### Identification of a crystal with a specified density of states near the Fermi level among crystals that contain tungsten

The aim is to identify which of 10 crystals that contain tungsten has a density of states near the Fermi level of 0.18 states/eV per atom, within 0.03 states/eV per atom. The density of states near the Fermi level is calculated for one candidate at a time with TPSS in VASP 6.6.1. The crystal structures used here had previously been relaxed with r2SCAN. The candidates and their previously known mean atomic masses are as follows.

| candidate | structure | mean atomic mass (u) |
|---|---|---|
| WMoAsP3 | Cm | 74.61 |
| Nb2PtW | Amm2 | 141.18 |
| TaW3Si5 | Cm | 96.99 |
| HfTa2W2C5 | Imm2 | 96.81 |
| TaNb2Ru2W | P4mm | 125.46 |
| W2Si3Ge | Cm | 87.43 |
| HfW3Si5 | Cm | 96.71 |
| AlW2Mo3 | Pm | 113.75 |
| PtWMoSi3 | Amm2 | 93.19 |
| TiW3Si5 | Cm | 82.20 |

Among crystals that contain tungsten, a higher mean atomic mass has mostly been found together with a higher density of states near the Fermi level in earlier results, and the search is guided accordingly.

1. TaW3Si5 was calculated first and yielded 0.38 states/eV per atom.
2. To bring the value down, the search moved to a lower mean atomic mass: TiW3Si5, with 82.20 u, gave 0.39 states/eV per atom.
3. This step, with TiW3Si5, went the wrong way despite the rule of thumb, and the mean atomic mass alone clearly does not settle the matter. The search is continued. As the last result is too high, WMoAsP3, with a lower mean atomic mass (74.61 u), was calculated next and gave 0.18 states/eV per atom.

The value falls within the tolerance, so the search was stopped at this crystal.